**A screen of crystals of four elements for a chosen formation energy**

Using LDA in CP2K 2026.2, we calculate the formation energy of 15 crystals of four elements one by one until a value of -0.50 eV/atom, within 0.07 eV/atom, is found. Values of the mean nearest-neighbour distance are already available for all candidates from earlier calculations and are summarized in the following table.

```
candidate    structure  mean nearest-neighbour distance (Å)
Cd6Sn2TeSe7         Pm                                 2.80
Y3GaCdS7          P6_3                                 2.47
Al2GaAsN4           Pm                                 1.90
GeBi3SbTe7        P3m1                                 3.03
Cd4Te2SeS        P-42m                                 2.62
In6AsP2N3         P3m1                                 2.28
Y2ScAlN4          C2/m                                 2.22
MgSnB2O6           R-3                                 1.51
Mg2AlAgS4        I-42m                                 2.32
Sn2BiSb3Te8         Pm                                 3.04
ZnCd2Br4F2        Pmmm                                 2.31
Ga2InAs2P        I-4m2                                 2.43
BiSbTeSe2           Cm                                 2.91
Zn4TeSeS2           Pm                                 2.36
Al2GaInN4        P-42m                                 1.93
```

The choice of the next candidate follows a tendency seen in earlier results for crystals of four elements, where a larger mean nearest-neighbour distance mostly goes with a higher formation energy.

The first candidate is MgSnB2O6, with a formation energy of -2.53 eV/atom.

This is too low, so a crystal with a larger mean nearest-neighbour distance comes next: Cd4Te2SeS, whose mean nearest-neighbour distance is 2.62 Å. It gives -0.46 eV/atom.

With this result, the crystal sought has been found, after two runs in total.